Tuning the density of SiC (P6_3mc) by strain along [0001] under uniaxial stress

The strain along [0001] under uniaxial stress at which the density of SiC (P6_3mc) equals 3.181 g/cm³ within 0.006 g/cm³ is sought. Calculations are carried out with PBE+D3(BJ) in GPAW. Runs are restricted to the settings -1.5, 0, +1.5 and +3 %.

The first run is made at −1.5 % and gives 3.263 g/cm³. The value obtained so far is too high. Since stretching a crystal usually lowers its density, the next run is made with +1.5 %, which gives 3.184 g/cm³. With this result inside the tolerance, the search is complete after two runs.